What share of Zr replaced by Ti gives ZrTe (WC type) the density of states near the Fermi level we want?

The question here is which share of Zr replaced by Ti brings the density of states near the Fermi level of ZrTe (WC type) to 0.292 states/eV per atom, within 0.005 states/eV per atom. We answer it with PBEsol calculations in SIESTA 5.4.2. Before these calculations, the structures had been relaxed with PBE. Results can be obtained for 0, 5.56, 12.5 and 25 % and nothing in between.

At 5.56 %, the first calculation comes out at 0.310 states/eV per atom.

That is too high, and a single run does not show which way to go, so the next run is at 25 %. It gives 0.392 states/eV per atom.

The last two runs, joined by a straight line, reach the target at roughly 1.3 %. So the next run is at 0 %, the nearest setting available, giving 0.294 states/eV per atom.

This meets the target of 0.292 states/eV per atom within the tolerance, so no further runs are needed. In all, the search took three runs.

For reference, here are all the runs, in the order they were carried out.

| share replaced (%) | DOS within 0.4 eV of the Fermi level (states/eV per atom) |
|---|---|
| 5.56 | 0.310 |
| 25 | 0.392 |
| 0 | 0.294 |